## Crystals that contain gold: screening for a given mean nearest-neighbour distance

This page records a search among 11 crystals that contain gold for a mean nearest-neighbour distance of 2.964 Å (tolerance 0.020 Å). Calculations were done one by one with PBE in VASP. For each candidate the mean atomic mass is already known and given here.

| candidate | structure | mean atomic mass (u) |
|---|---|---|
| MgZnNiAu | P4/mmm | 86.3 |
| MnAlAu2 | Heusler | 119.0 |
| Ag2Au3BrCl4 | R3m | 102.8 |
| K2Au8GeSn3 | Fmm2 | 148.8 |
| In7Au4Bi | Amm2 | 150.0 |
| AgAuHg6 | R-3m | 188.5 |
| GaIn3Au3Sb | R3m | 140.9 |
| TiZn2Ni2Au | P4mm | 82.2 |
| TlAuBi2 | P4/mmm | 204.8 |
| NbAu | P4/mmm | 144.9 |
| Ni2AuPd | Pmm2 | 105.2 |

The choice follows a trend seen earlier among crystals that contain gold, where a higher mean atomic mass mostly goes with a larger mean nearest-neighbour distance.

The first candidate is Ni2AuPd, and its mean nearest-neighbour distance comes out as 2.643 Å. Since the result is below the target, I picked In7Au4Bi, with a higher mean atomic mass of 150.0 u. Its result is 2.887 Å. Too low. I moved to AgAuHg6, whose mean atomic mass is higher at 188.5 u, and got 2.956 Å. That is close enough to 2.964 Å, so the search ends with this crystal.